### Searching crystals of space group Fm-3m for a target shear modulus

Which of 10 crystals of space group Fm-3m has a shear modulus of 47.23 GPa, within 4.00 GPa? The shear modulus is calculated for one candidate at a time. The calculations use PET-OMat-S in UPET 0.3.1. Each candidate's mean nearest-neighbour distance comes from an earlier calculation. The table gathers these values.

| candidate | mean nearest-neighbour distance (Å) |
|---|---|
| NbW7C8 | 2.19 |
| SrLaNi2S6 | 2.47 |
| Li3Au | 2.72 |
| Rb2WCl6 | 2.67 |
| TiCu3 | 2.56 |
| Ba2MnTeO6 | 2.19 |
| Nd2AlFeO6 | 2.04 |
| VMoCl2F6 | 2.21 |
| Cr3Si | 2.48 |
| Ba2MnWO6 | 2.18 |

The choice is guided by earlier results. In crystals of space group Fm-3m, the mean nearest-neighbour distance and the shear modulus mostly move in opposite directions. A larger mean nearest-neighbour distance points to a lower shear modulus. The search begins with Li3Au. The shear modulus is 9.69 GPa. Too low. The next candidate needs a smaller mean nearest-neighbour distance. That is TiCu3, at 2.56 Å. Its result is 37.48 GPa. Draw a straight line through the last two results. It reaches the target near a mean nearest-neighbour distance of 2.50 Å. The closest remaining candidate is Cr3Si, with 2.48 Å. Its result is 90.11 GPa. In all, three runs were made. None of them gave the wanted crystal. By the rule that guided the search, its mean nearest-neighbour distance should be between 2.48 Å and 2.56 Å. No untried candidate has a mean nearest-neighbour distance in that range. The closest value, 37.48 GPa, was found for TiCu3.